### AlInP2 (P-4m2): determination of the biaxial strain in the (001) plane that yields a specified volume per atom

For AlInP2 (P-4m2), the biaxial strain in the (001) plane was sought at which the volume per atom equals 23.282 Å³ to within 0.030 Å³, using the unnamed plane-wave code with r2SCAN. Calculations are available only at -0.8, 0, +0.8 and +1.6 %.

The search was started at +0.8 %, where a value of 23.134 Å³ was obtained. As the result is too low and stretching a crystal usually gives it more volume, the search was moved accordingly. With +1.6 %, 23.298 Å³ was obtained. This lies within the tolerance, and the search was completed. If exactly 23.282 Å³ is required, interpolation between the runs gives a setting of about +1.522 %.